For ZnSnAs2 (I-42d), we look for the biaxial strain in the (001) plane at which the maximum zone-centre phonon frequency without LO shift comes to 224 cm⁻¹, allowing a deviation of 1 cm⁻¹. Each run uses optPBE-vdW in VASP. Calculations are available only at the following settings: -1, -0.5, 0, +0.5 and +1 %.

We begin at 0 % and obtain 221 cm⁻¹. Because the result is too low and one run gives no direction, we add a run at -1 %, which yields 227 cm⁻¹. Next, a straight line through the two latest points suggests about -0.50 %. The nearest available choice, -0.5 %, yields 224 cm⁻¹. That value lies close enough to the target of 224 cm⁻¹, and the search stops after three runs.